The pressure at which the density of ZrHfSi2O8 (I-4m2) reaches 5.964 g/cm³, within 0.020 g/cm³, was determined from PBEsol calculations performed with ABINIT 10.8.3. No runs are possible at settings other than 0, 5, 10, 15 and 20 GPa.

A value of 6.285 g/cm³ resulted from the initial run at 20 GPa. The value obtained so far was too high. Since pressure raises the density, the search moved to 15 GPa, which gave 6.182 g/cm³. Linear estimation from the last two runs gives approximately 4.4 GPa. The calculation was therefore performed at 5 GPa, the nearest setting available, and gave 5.957 g/cm³. The deviation from the target of 5.964 g/cm³ is smaller than the tolerance, and the search was stopped at this point.

The runs described above are summarized below in chronological order.

| pressure (GPa) | density (g/cm³) |
|---|---|
| 20 | 6.285 |
| 15 | 6.182 |
| 5 | 5.957 |